I wanted to find the pressure at which AlCo (CsCl type) has a density of 6.88 g/cm³ (tolerance 0.07 g/cm³), so I ran the unnamed code with PBEsol at several settings. The settings available to me are -2, -1, 0, 1.8, 4.2, 9, 18, 30, 45 and 60 GPa, and nothing in between.

The first calculation was at 60 GPa. It came out at 7.76 g/cm³. The last result was too high, and since pressure raises the density, 18 GPa was the sensible next setting. That run gave 6.86 g/cm³.

This meets the target of 6.88 g/cm³ within the tolerance, and I ended the search after two runs. Exactly 6.88 g/cm³ should be reached near 18.93 GPa, interpolating between the results.